A screen of crystals of space group Pm-3n for a chosen density

Among 8 crystals of space group Pm-3n, we look for a density of 8.552 g/cm³ within 0.200 g/cm³. Candidates are run one after another with AM05 in VASP. The table below lists the mean atomic mass of each candidate, which is already known.

\begin{tabular}{lr}
\hline
candidate & mean atomic mass (u) \\
\hline
TiMo3 & 83.93 \\
NbMo3 & 95.19 \\
V3Si & 45.23 \\
V3Sn & 67.88 \\
Ti & 47.87 \\
Ta & 180.95 \\
Nb3Sb & 100.12 \\
TaMo3 & 117.20 \\
\hline
\end{tabular}

Among crystals of space group Pm-3n, a higher mean atomic mass has mostly gone with a higher density in earlier results, and the search uses this as a guide. The first candidate is V3Si, with a density of 5.982 g/cm³. The value lies below the target. Next is V3Sn, whose mean atomic mass of 67.88 u is higher, and it gives 7.655 g/cm³. A straight line through the last two results puts the target at a mean atomic mass of about 80.02 u. Of the candidates left, TiMo3 comes nearest with 83.93 u, and it gives 9.025 g/cm³. After three runs, no untried candidate has a mean atomic mass between 67.88 u and 83.93 u, which is the range where the results and the search rule place the wanted crystal. Closest was TiMo3, with 9.025 g/cm³.